Using MACE 0.3.16 with MACE-MPA-0, we search for the biaxial strain in the (111) plane at which the maximum zone-centre phonon frequency without LO shift of SiC (zinc blende) equals 743.02 cm⁻¹ within 0.60 cm⁻¹. Calculations are possible at -0.5, 0, +0.5 and +1 %, but not at any setting in between.

At 0 %, the first calculation gives 744.57 cm⁻¹. This lies above the target, and one point alone does not tell us which way to move. At +0.5 % we obtain 741.50 cm⁻¹. Between 0 % and +0.5 % the result passes through 743.02 cm⁻¹, but neither setting gives a value within the tolerance. The nearer one is +0.5 %, with 741.50 cm⁻¹. On a straight line between the two results, the target would sit at approximately +0.25 %.